### Screening films with (11-20) faces that contain aluminium by work function

Which of these 15 films with (11-20) faces that contain aluminium reaches a work function of 4.046 eV? A miss of up to 0.050 eV is allowed. We compute the work function of one candidate after another, using PBE in GPAW 26.7.0.

From earlier calculations we have the mean nearest-neighbour distance of all candidates. The table lists them.

```
candidate,crystal structure,film,mean nearest-neighbour distance (Å)
Al3NiPt(11-20),P3m1,4.1 Å,2.494
Al3CuAg(11-20),P3m1,4.3 Å,2.589
Sc2Al(11-20),P6_3/mmc,4.9 Å,2.917
ZnAl(11-20),R-3m,5.7 Å,2.658
Al(11-20),hcp,10.0 Å,2.770
AlWN2(11-20),P3m1,9.0 Å,1.892
Li6AlGa2In(11-20),–,"9 Å, Al at the surface",2.716
Al5W2(11-20),–,"10 Å, W at the surface",2.613
TiAl(11-20),WC type,5.8 Å,2.714
Al4CuRu(11-20),R-3m,4.1 Å,2.463
Zr3Hf2Al(11-20),–,"10 Å, Al at the surface",3.004
Ti2AlCu3(11-20),–,"8 Å, Al at the surface",2.499
Al4P2S3(11-20),P-6m2,11.3 Å,2.295
TaAl(11-20),WC type,4.4 Å,2.726
AlCu(11-20),R-3m,4.2 Å,2.589
```

Earlier results for films with (11-20) faces that contain aluminium show a pattern. Those with a larger mean nearest-neighbour distance mostly have a smaller work function. This guides our choice.

ZnAl(11-20) comes first. Its work function is 4.287 eV. The result is above the target. We move to Al(11-20), with a larger mean nearest-neighbour distance of 2.770 Å. Its result is 4.073 eV. So this crystal is the one sought. We stop here.